To find the pressure that gives H5C9SClO (P-1) a lattice parameter b of 8.684 Å within 0.010 Å, I ran a series of r2SCAN+D4 calculations with the unnamed code. I could run the calculations only at the following settings: 0, 0.5, 1 and 2 GPa.

At 0 GPa, the first calculation yielded 8.786 Å. The last result was too high, and because pressure usually shortens the lattice parameters, the following run used 0.5 GPa. It returned 8.685 Å. This falls within the tolerance, and the search was complete.